Finding a crystal with a chosen Debye temperature among crystals of space group P6_3mc

Which of 11 crystals of space group P6_3mc has a Debye temperature of 255 K, within 10 K? To find out, I calculated the Debye temperature for one candidate at a time. I used PET-OMAD-S in UPET.

The table below shows the known mean atomic mass of each candidate.

\begin{tabular}{lr}
\hline
candidate & mean atomic mass (u) \\
\hline
Mg2Pd3O8 & 38 \\
NaCdP & 55 \\
ZnHgS2 & 83 \\
NaSnAs & 72 \\
CdS & 72 \\
CdHgS2 & 94 \\
SiC & 20 \\
NaSnN & 52 \\
MoSiC2 & 37 \\
Li6ZnS4 & 21 \\
TaInC2 & 80 \\
\hline
\end{tabular}

Earlier results for crystals of space group P6_3mc show a trend. Those with a higher mean atomic mass mostly have a lower Debye temperature. We use this to guide the choice. I started with CdS. The calculation gives 212 K. The result falls short of the target. The next crystal needs a lower mean atomic mass. NaCdP fits this with 55 u. Its result is 255 K. The result lies within the tolerance. This crystal is the answer, found after two runs.